Mean nearest-neighbour distance across crystals of space group P4_12_12: finding a crystal with a set value

The task is to find, among 11 crystals of space group P4_12_12, a crystal whose mean nearest-neighbour distance is 2.31 Å within 0.02 Å. Each candidate is computed in turn with PET-MAD-S 1.6 in UPET 0.3.1. We start from the mean atomic mass, which is known for all candidates:

| candidate | mean atomic mass (u) |
|---|---|
| SiO2 | 20.0 |
| NaAlO2 | 20.5 |
| PbF2 | 81.7 |
| KAlO2 | 24.5 |
| CO2 | 14.7 |
| SnF2 | 52.2 |
| PbH2 | 69.7 |
| GeO2 | 34.9 |
| LiAlO2 | 16.5 |
| GeF2 | 36.9 |
| TiO2 | 26.6 |

For crystals of space group P4_12_12, a higher mean atomic mass mostly goes with a larger mean nearest-neighbour distance, as earlier results show. We use this to choose.

1. A first calculation on PbH2 returns 1.95 Å.
2. To bring the value up, the next candidate has a higher mean atomic mass: PbF2 (81.7 u). It returns 2.32 Å.

This is the crystal we were looking for, so the search ends.